## Tuning the minimum direct gap of LaYIn2O6 (P3m1) by pressure

We searched for the pressure that brought the minimum direct gap of LaYIn2O6 (P3m1) to 1.78 eV, to within 0.02 eV, using PBEsol calculations in Quantum ESPRESSO. Only a fixed set of settings was available for the simulations: 0, 3, 6 and 9 GPa.

The first run, at 0 GPa, gave 1.66 eV. The first run had used the setting at one end of the range, and its value came out too low. That left only settings on one side, so the next run used 6 GPa, which gave 1.88 eV. According to a linear estimate from the last two points, the target lay at about 3.3 GPa. The run at 3 GPa, the nearest setting, gave 1.77 eV. That was close enough to 1.78 eV, and the search ended after three runs.